Finding the biaxial strain in the (100) plane that gives MgZnCd2O4 (Pm) a chosen band gap

The question is which biaxial strain in the (100) plane brings the band gap of MgZnCd2O4 (Pm) to 2.053 eV, within 0.005 eV. Calculations with HSE06@PBE in GPAW answer it. Structure relaxation used a different method: PBEsol. The set of possible settings is limited to -1.6, -0.8, 0, +0.8 and +1.6 %.

The first run, at 0 %, gives 1.998 eV. The value falls short of the target. One run cannot show which way to go. A second run at -1.6 % gives 1.964 eV. The result moved away from the target. So the search turns to +1.6 %, on the opposite side. The result is 2.055 eV. The value falls inside the tolerance. The search took three runs in all.